Target: a uniaxial stress of -1.3 GPa ± 0.1 GPa for ZnCd2N2 (I4/mmm). Parameter varied: strain along [110] under uniaxial stress. Method: PET-OMAD-S, UPET 0.3.1. The protocol allows calculations at -1.5, -0.75, +0.75 and +1.5 % and at no intermediate or further settings.

The first run is made at +0.75 % and gives 0.6 GPa. At this stage the result is too high, and more stretching needs more tensile stress. Setting -0.75 % is therefore run next. It gives -0.7 GPa. Estimate (straight line through the last two runs): about -1.44 %. Next run at -1.5 %, nearest available. Result: -1.3 GPa. This meets the target of -1.3 GPa within the tolerance, and the search stops here.